### Screening crystals with the spinel structure that contain sulfur for a given bulk modulus

A bulk modulus of 69.14 GPa, within 1.00 GPa, is the target. The 8 candidates are crystals with the spinel structure that contain sulfur, and each is calculated individually with MACE-MPA-0 in MACE.

The candidates are listed below together with their mean nearest-neighbour distance. Each value is taken from earlier calculations.

```
candidate,mean nearest-neighbour distance (Å)
La2CdS4,2.72
Lu2CdS4,2.61
CaLu2S4,2.69
V2HgS4,2.46
FeCo2S4,2.16
Lu2ZnS4,2.48
Lu2HgS4,2.64
Fe2HgS4,2.34
```

The choice of candidates rests on earlier results for crystals with the spinel structure that contain sulfur. In these, the bulk modulus is mostly lower where the mean nearest-neighbour distance is larger. The first candidate, La2CdS4, gives 52.34 GPa. Since the result is too low, Lu2CdS4 is chosen next for its smaller mean nearest-neighbour distance of 2.61 Å. It yields 65.54 GPa. Being below the target, this calls for a candidate with a smaller mean nearest-neighbour distance. Lu2ZnS4, at 2.48 Å, gives 69.03 GPa. This crystal is therefore the one that was sought.